Finding the biaxial strain in the (001) plane that gives FeNi (P4/mmm) a target density

For FeNi (P4/mmm) we ask which biaxial strain in the (001) plane gives a density of 8.57 g/cm³ within 0.01 g/cm³. The answer comes from a series of r2SCAN calculations carried out in VASP. The available settings are -0.5, 0, +0.5 and +1 %, and no others can be used for a run.

The starting run at 0 % comes out at 8.53 g/cm³. The value so far is too low. Since stretching a crystal usually lowers its density, the next run uses −0.5 %, which gives 8.57 g/cm³. This is close enough to 8.57 g/cm³, so the search is complete after two runs.